**Finding a crystal with the right effective hole mass among crystals of space group C2**

Here there are 11 crystals of space group C2, and the goal is the one whose effective hole mass comes to 2.62 mₑ, within 0.09 mₑ. Each candidate is calculated separately with LAK, using VASP 6.6.1. Before any of this, the structures had been relaxed with a different method, PBEsol. The earlier calculations give us the minimum direct gap of every candidate, as the table shows:

| candidate | minimum direct gap (eV) |
|---|---|
| Si3GeO8 | 5.4 |
| Si2CO6 | 7.2 |
| Li6HS2Br | 4.5 |
| LuYSi2O7 | 5.5 |
| Al6SbAs2P3 | 1.9 |
| Si2Se3S | 3.1 |
| K2SnPbO3 | 1.5 |
| Zr2Se3S | 2.1 |
| Sn2Se3S | 1.9 |
| Hf2Se3S | 2.4 |
| Al2CdTe2Se2 | 2.4 |

What guides the choice is a trend in earlier results for crystals of space group C2: where the minimum direct gap is larger, the effective hole mass is mostly larger too.

The first calculation is for Al6SbAs2P3, and the result is 0.33 mₑ.

We're below the target, so we pick LuYSi2O7, whose minimum direct gap of 5.5 eV is larger. That gives 2.60 mₑ.

That settles it: this crystal is the one we were looking for.